The search concerns Re (hcp): which pressure gives a phonon-limited resistivity at 300 K of 12.73 μΩ cm, within 0.10 μΩ cm? It is carried out with r2SCAN in the unnamed code. Runs can be performed at the following settings only: 2.5, 5, 7.5 and 10 GPa.

First, 5 GPa is tried, giving 13.90 μΩ cm. The value is too high, and the direction to go is not yet clear. A second run at 10 GPa gives 12.73 μΩ cm. The target is reached within the tolerance, and the search is stopped.